We searched for the pressure that brought the density of Ba2CaTeO6 (Fm-3m) to 6.579 g/cm³, within 0.030 g/cm³, using PBEsol calculations in VASP 6.6.1. Calculations were possible only at 0, 3, 6 and 12 GPa, so the search was restricted to these settings.

The search began with a run at 0 GPa and a result of 6.040 g/cm³. So far the value had been too low. It is established that pressure raises the density, so 3 GPa was chosen for the next run, and it gave 6.189 g/cm³.

A straight line through the last two runs reached the target at about 10.9 GPa. The nearest available setting was 12 GPa, which gave 6.571 g/cm³. This was within the tolerance, and the search ended there.